I looked for a crystal among 12 crystals of the WC type whose density of states near the Fermi level is 0.42 states/eV per atom, allowing 0.05 states/eV per atom either way, using LAK in VASP on one candidate at a time. The crystal structures were relaxed beforehand with PBE, not with the method used here. The mean atomic mass is already known for every candidate and is listed below.

```
candidate  mean atomic mass (u)
CoCu                      61.24
MoSb                     108.86
MoP                       63.46
SiC                       20.05
CoPd                      82.68
NiAu                     127.83
NiPt                     126.89
NiPd                      82.56
AlNi                      42.84
TiCo                      53.40
TbTe                     143.26
CoRh                      80.92
```

For crystals of the WC type, earlier results suggest that the density of states near the Fermi level is mostly higher when the mean atomic mass is higher. I pick the next candidate with this in mind.

1. The first run, on NiPt, gives 0.84 states/eV per atom.
2. To bring the value down I go to a lower mean atomic mass: MoSb at 108.86 u gives 0.40 states/eV per atom.

I stopped here, since this crystal fits the target of 0.42 states/eV per atom.